### Selecting a crystal by mean nearest-neighbour distance from among crystals of space group C2/m

Which of the 13 crystals of space group C2/m has a mean nearest-neighbour distance of 2.43 Å, to within 0.03 Å? The mean nearest-neighbour distance is calculated for one candidate at a time with PET-OMat-S in UPET 0.3.1.

The mean atomic mass of each candidate is already known and is listed below.

```json
[
  {"candidate": "CsKCr4As4", "mean atomic mass (u)": 68},
  {"candidate": "HfTiVN3", "mean atomic mass (u)": 53},
  {"candidate": "Mn2Fe3", "mean atomic mass (u)": 55},
  {"candidate": "Co3NiPd2O6", "mean atomic mass (u)": 45},
  {"candidate": "Zr2HfN3", "mean atomic mass (u)": 67},
  {"candidate": "Ta2Nb3P5", "mean atomic mass (u)": 80},
  {"candidate": "Al2Ni", "mean atomic mass (u)": 38},
  {"candidate": "Sc4GaN5", "mean atomic mass (u)": 32},
  {"candidate": "ZnCd2C3N6", "mean atomic mass (u)": 34},
  {"candidate": "YScAlN3", "mean atomic mass (u)": 34},
  {"candidate": "Ag4TeSe2S3", "mean atomic mass (u)": 81},
  {"candidate": "Nb2W5", "mean atomic mass (u)": 158},
  {"candidate": "Ca2I3Br", "mean atomic mass (u)": 90}
]
```

The search draws on a trend seen in earlier results for crystals of space group C2/m, where a higher mean atomic mass mostly comes with a larger mean nearest-neighbour distance.

We begin with ZnCd2C3N6, which gives 1.51 Å. Too low. The next choice is Ca2I3Br, whose mean atomic mass of 90 u is higher, and it yields 3.04 Å. A linear estimate from the last two results suggests a mean atomic mass of roughly 68 u. The nearest remaining candidate is CsKCr4As4, at 68 u, which yields 2.63 Å. A straight line through the last two results puts the target at a mean atomic mass of about 57 u. Of the remaining candidates, Mn2Fe3 comes closest (55 u), and it gives 2.42 Å. That matches the target within the tolerance, and the search stops.